**Tuning Nb3WO8 (P2/m) to a target volume per atom by way of the strain along [010] under uniaxial stress**

This search looks for the strain along [010] under uniaxial stress that brings the volume per atom of Nb3WO8 (P2/m) to 11.427 Å³, within 0.008 Å³, using PBEsol in VASP. Possible settings: -3, -2, -1 and 0 % only.

A first calculation at −3 % yields 11.315 Å³. Stretching a crystal usually gives it more volume. With the current value too low, that points to −2 %, which gives 11.375 Å³. Drawing a straight line through the last two results puts the target near −1.1 %. Next run at −1 %, the nearest available, gives 11.431 Å³. This is within the tolerance, so the search ends.